The aim is to locate the pressure for which the lattice parameter c of GeSb2Se4 (I-4m2) comes to 11.332 Å within 0.006 Å, using PBE in CP2K. The calculations can only be done at 0, 0.5, 1 and 1.5 GPa, not at values in between.

Starting at 0 GPa, the calculation yields 11.378 Å.

Because pressure usually shortens the lattice parameters, a result that is too high points toward 0.5 GPa. Running that setting gives 11.333 Å.

That meets the target within the tolerance, so we can stop here.